The bulk modulus of crystals of space group Fmm2 and a search for a target value

Which of 12 crystals of space group Fmm2 has a bulk modulus of 52.4 GPa, within 2.0 GPa? We calculate the bulk modulus with PBEsol in VASP, one candidate at a time.

Earlier calculations give the mean nearest-neighbour distance of each candidate. Here they are.

\begin{tabular}{lr}
\hline
candidate & mean nearest-neighbour distance (Å) \\
\hline
Mg2Hg2Se3S & 2.52 \\
Si2GeSn & 2.44 \\
Ga3InSb2P2 & 2.48 \\
Zn2Cd2Se3S & 2.43 \\
Cs2SnBr3Cl3 & 2.79 \\
GaIn3Sb2P2 & 2.53 \\
AlGaIn2As2P2 & 2.45 \\
GaAgHg2Se2S2 & 2.42 \\
Cs2TeBr3Cl3 & 2.87 \\
Si3Ge & 2.36 \\
Si3Pb & 2.43 \\
Sc2Ag2TeSe3 & 2.60 \\
\hline
\end{tabular}

Earlier results for crystals of space group Fmm2 show that those with a larger mean nearest-neighbour distance mostly have a lower bulk modulus. We use this to guide the choice. We start with Si3Ge. The result is 79.8 GPa. We are above the target. So we look for a larger mean nearest-neighbour distance. GaIn3Sb2P2, at 2.53 Å, gives 55.0 GPa. This is too high, so we go to a crystal with a larger mean nearest-neighbour distance. That is Sc2Ag2TeSe3, with 2.60 Å. Its result is 52.2 GPa. The search is over after three runs: this crystal is the one we were looking for.